**Reaching a set strain normal to the plane in Hf2TiNbC4 (C2/m) by changing the biaxial strain in the (100) plane**

The question is at which biaxial strain in the (100) plane the strain normal to the plane of Hf2TiNbC4 (C2/m) reaches -0.97 %, within 0.10 %. We answer it with PET-OMat-S calculations in UPET 0.3.1. Only -1.6, -0.8, +0.8 and +1.6 % are possible settings for a run here.

The first run, at -1.6 %, gives 1.02 %.

The value so far is too high. Since a crystal that is stretched in a plane usually gets thinner across it, the next setting to try is -0.8 %, and it gives 0.51 %.

From the last two runs, a straight line gives about +1.52 %. Closest available is +1.6 %, which gives -1.01 %.

That is inside the tolerance. No further runs are needed.